The goal is a shear modulus of 39 GPa, within 4 GPa, among 16 crystals that contain titanium. We calculate candidates one by one with PET-MAD-S 1.6 in UPET 0.3.1.

For each candidate, we already know the formation energy from previous calculations. The table collects these values.

| candidate | formation energy (eV/atom) |
|---|---|
| TiPt3Si3Ge (Pm) | -0.559 |
| Ti3InN4 (Pm-3m) | -1.259 |
| TiMo3 (Cmmm) | -0.077 |
| Ti3VSi8 (Amm2) | -0.489 |
| Ti2NbN3 (I4/mmm) | -1.703 |
| Ti3AlSi (Pm-3m) | 0.078 |
| TiInRu2 (P4/mmm) | -0.454 |
| Ti3VAl2N2 (P3m1) | -1.196 |
| TiSi4GeN8 (Pm) | -1.130 |
| Ti2AlGa (Pmmm) | -0.506 |
| Ti2Ta2CN3 (Pmm2) | -1.432 |
| Ti2NbMoN4 (Cmmm) | -1.329 |
| Ti4CN2 (I-4m2) | -1.553 |
| TiNb3WC5 (R3m) | -0.600 |
| HfTi2TaSi4Ge4 (C222) | -0.408 |
| ZrTiSi2Ge2 (F222) | -0.446 |

The choice of candidates follows earlier results for crystals that contain titanium, in which those with a higher formation energy mostly show a lower shear modulus.

For Ti2Ta2CN3, the first candidate, we get 154 GPa. This is too high, so we move to a crystal with a higher formation energy: Ti3AlSi, with 0.078 eV/atom. It gives 42 GPa. The search therefore ends with this crystal as the one we are looking for.